# Locating a target transverse speed of sound among crystals of space group R3 that contain oxygen

A transverse speed of sound of 3.42 km/s, to within 0.05 km/s, is the aim of a search among 10 crystals of space group R3 that contain oxygen. Candidates are calculated one at a time with SevenNet-0+D3(BJ) in SevenNet.

The table below lists the mean nearest-neighbour distance of the candidates as known from earlier calculations.

| candidate | mean nearest-neighbour distance (Å) |
|---|---|
| Mg2HfGeO6 | 1.969 |
| ZnCdSiGeO6 | 1.876 |
| Mg2ZrSiO6 | 1.886 |
| ScAlGa2O6 | 1.927 |
| Mg2SiSnO6 | 1.889 |
| Mg2TiSiO6 | 1.861 |
| MgCdGeSnO6 | 1.990 |
| ScGa2InO6 | 1.987 |
| Mg2HfSiO6 | 1.887 |
| Sc3BiO6 | 2.099 |

For crystals of space group R3 that contain oxygen, a larger mean nearest-neighbour distance has mostly been found together with a lower transverse speed of sound. The next candidate is chosen on this basis.

1. A transverse speed of sound of 3.07 km/s is obtained for the first candidate, MgCdGeSnO6.
2. This is too low, so a crystal with a smaller mean nearest-neighbour distance is taken next: ScAlGa2O6, with 1.927 Å. It gives 4.09 km/s.
3. The last two results, joined by a straight line, suggest a mean nearest-neighbour distance of about 1.968 Å. Among those left, Mg2HfGeO6 (1.969 Å) is closest, and it gives 3.52 km/s.
4. Linear estimation from the last two results gives a mean nearest-neighbour distance of about 1.976 Å. The nearest remaining candidate, ScGa2InO6 (1.987 Å), is calculated and gives 3.39 km/s.

The crystal sought is thus found after four runs.